For Cd3SeS2 (P3m1), the biaxial strain in the (0001) plane is sought at which the volume per atom comes to 27.334 Å³ (within 0.050 Å³). Calculations with PBE in GPAW were used for this. Only a fixed set of settings can be used for the runs, namely -1.5, -0.75, 0, +0.75 and +1.5 %.

Starting at 0 %, the result is 27.082 Å³. The value so far is too low. Since stretching a crystal usually gives it more volume, the next run uses +1.5 %, which gives 27.547 Å³.

From a straight line through the two most recent results, the target should be met near +0.81 %. The run was made at +0.75 %, the nearest possible setting, giving 27.317 Å³. This falls within the tolerance, so the search is complete after three runs.